At which biaxial strain in the (001) plane does the volume per atom of Mg2CdHgTe4 (Cm) reach 35.3 Å³, within 0.1 Å³? Calculations with MACE-MPA-0 in MACE are used to find it. The choice of setting is restricted to -1.5, -0.75, 0, +0.75 and +1.5 %.

Starting at 0 % gives 35.8 Å³. The current value is too high. Since stretching a crystal usually gives it more volume, the next run uses −0.75 %, which gives 35.6 Å³. From the last two runs, a linear estimate gives roughly −1.88 %. The closest setting that can be used is −1.5 %. It yields 35.3 Å³. This matches the target within tolerance. Three runs in total.

The following table gives all runs in the order in which they were carried out.

```
strain (%)  volume per atom (Å³)
0                           35.8
−0.75                       35.6
−1.5                        35.3
```